### Finding the thickness of a film with (001) faces at which MoB (Cmcm) reaches a target mean nearest-neighbour distance

For MoB (Cmcm), the aim is to find the thickness of a film with (001) faces at which the mean nearest-neighbour distance comes to 2.0316 Å, within 0.0009 Å, using PBEsol calculations in VASP. Only the settings 6.1, 7.7, 9.2 and 10.7 Å were available for the runs.

First, 6.1 Å is tried, giving 2.0241 Å. Because the opening run already used the outermost setting and came out too low, the search could move in one direction only. The next run used 7.7 Å, with the result 2.0318 Å. Here the tolerance is met, and the search stops after two runs in total.